Among 12 films that contain mercury, I want one whose ionisation energy is 6.64 eV, within 0.04 eV. I run HSE06 in VASP, one candidate after another. The geometries come from an earlier PBEsol relaxation. From previous calculations, the candidates have the following band gaps:

```
candidate          crystal structure    film  band gap (eV)
MgZnHg3Te5(100)                 Imm2   9.1 Å           1.72
ZnCdHgSe3(11-20)                P3m1   8.4 Å           2.05
MgHg2SeS2(11-20)                P3m1   4.2 Å           3.32
HgZnTe2(11-20)                   R3m   4.4 Å           2.48
Cd2HgTe2Se(11-20)               P3m1   6.7 Å           1.94
HgS(110)                 zinc blende   6.2 Å           1.76
Hg2SeS(11-20)                   P3m1   6.4 Å           2.01
ZnHgSeS(11-20)                  P3m1   4.0 Å           3.08
MgZnHgTe3(11-20)                P3m1  11.2 Å           2.02
Hg2TeSe(110)                  Pmc2_1   7.7 Å           1.28
Cd2HgSeS2(11-20)                P3m1   6.3 Å           2.28
Zn3CdHgS5(11-20)                 R3m   7.8 Å           2.72
```

My choice follows earlier results for films that contain mercury, in which the ionisation energy is mostly higher where the band gap is larger. First candidate: Hg2SeS(11-20). Result: 6.19 eV. That is below the target. Next is Zn3CdHgS5(11-20), with a larger band gap of 2.72 eV. Result: 6.61 eV. This crystal meets the target. Done after two runs.